Calculations with r2SCAN in VASP 6.6.1 were made to find at which share of Sc replaced by Zr the density of Sc6GaTe2 (P-62m) would come to 5.273 g/cm³, with a tolerance of 0.100 g/cm³. Calculations could be performed at 0, 16.7, 66.7, 83.3 and 100 %, and at these settings alone.

The first run, at 100 %, gave 7.348 g/cm³. The first run used the extreme setting at one end of the available range, and its value was already too high. Only settings on one side of it could therefore bring the value down, and the next run used 66.7 %, which gave 6.613 g/cm³. The last two runs, joined by a straight line, pointed to about 6 %. The next run was therefore made at 0 %, the nearest setting available, and gave 4.868 g/cm³. A straight line through the last two runs reached the target at about 15 %. The nearest available setting was 16.7 %, which gave 5.253 g/cm³. It fell within the tolerance, so the search stopped at this point.